The task is to find the strain along [11-20] under uniaxial stress at which AlBN2 (P3m1) has a volume per atom of 8.166 Å³, allowing a deviation of 0.004 Å³. To do so, we perform calculations with PET-MAD-S 1.6 in UPET 0.3.1. The available settings are limited to -3, -2, -1 and 0 %, and the answer must be sought among these.

At 0 %, the calculated value is 8.205 Å³. The value so far is too high. We know that stretching a crystal usually gives it more volume, so the next setting to try is -2 %. It gives 8.132 Å³. The last two runs define a straight line, which crosses the target at approximately -1.1 %. At the nearest available setting, -1 %, we obtain 8.165 Å³. Since this value is close enough to the target of 8.166 Å³, the search is complete. It took three runs.

All of the calculations described above are gathered below, listed in the order in which they were made.

| strain (%) | volume per atom (Å³) |
|---|---|
| 0 | 8.205 |
| -2 | 8.132 |
| -1 | 8.165 |